# Searching among crystals of space group Cmc2_1 for a chosen band gap

We seek a crystal with a band gap of 2.98 eV, within 0.10 eV, among 14 crystals of space group Cmc2_1. Each candidate is calculated in turn with PBEsol, using VASP.

The formation energy of every candidate is known from earlier calculations. The following table collects these values.

| candidate | formation energy (eV/atom) |
|---|---|
| InB2N3 | −0.66 |
| RbKS3 | −0.84 |
| ScTaO4 | −3.16 |
| Si3N2O3 | −1.88 |
| ZnGeO2 | −1.25 |
| Ga2InSb3 | −0.09 |
| La2Hf2O7 | −3.64 |
| Ag5PS4 | −0.08 |
| MgZnCdTeSe2 | −0.73 |
| Ag5AsS4 | −0.08 |
| Al3P2N | −0.79 |
| YGa2N3 | −0.93 |
| MnS | −0.55 |
| Mg3TeSe2 | −1.08 |

Among crystals of space group Cmc2_1, a higher formation energy mostly goes with a smaller value of the band gap, according to earlier results. The search uses this relation. First, Ag5AsS4 is examined. Its band gap is 0.69 eV. Since the result is too low, a candidate with a lower formation energy is chosen. Si3N2O3 has a formation energy of −1.88 eV/atom and gives 3.02 eV. This is the crystal that was looked for. No further candidate needs to be examined.